### Which of the films with (11-20) faces has the electron affinity we want

The task is to find, among 10 films with (11-20) faces, a crystal with an electron affinity of 2.082 eV, to within 0.090 eV, calculating one candidate at a time with HSE06@PBE in GPAW 26.7.0. The geometries used here come from an earlier relaxation with r2SCAN.

From earlier calculations we already know the band gap of each candidate, which is listed here:

```
candidate          crystal structure    film  band gap (eV)
RbYS2(11-20)                    R-3m   4.1 Å            4.0
Mg2PCl(11-20)                  P-6m2   9.0 Å            2.7
KLuS2(11-20)                    R-3m   8.0 Å            3.7
Al2GaAsP2(11-20)                P3m1   5.9 Å            1.1
Zn2HgTe3(11-20)                 P3m1   6.6 Å            2.1
SnPbTeSe(11-20)                  R3m   4.4 Å            1.6
MgCd2Te2Se(11-20)               P3m1   8.9 Å            2.4
AlInSbP(11-20)                   R3m  10.7 Å            1.4
Cs3BrCl2(11-20)                P-3m1   9.9 Å            5.0
GaP(11-20)                  wurtzite   7.7 Å            2.5
```

We lean on earlier results for films with (11-20) faces here, which show that those with a larger band gap mostly have a smaller electron affinity.

1. First up is Cs3BrCl2(11-20), which gives 1.121 eV.
2. We're below the target, so we pick KLuS2(11-20), whose band gap of 3.7 eV is smaller. That gives 1.777 eV.
3. Drawing a straight line through the last two points, the target should sit near a band gap of 3.1 eV. The closest remaining candidate is Mg2PCl(11-20), at 2.7 eV, which gives 2.881 eV.

Let me sum up where we are. The rule behind the search, together with the results in hand, narrows the band gap of the crystal we need to the range from 2.7 eV to 3.7 eV. None of the remaining untried candidates sits inside it, so the search stops here. The closest value we saw was 1.777 eV, and it belongs to KLuS2(11-20).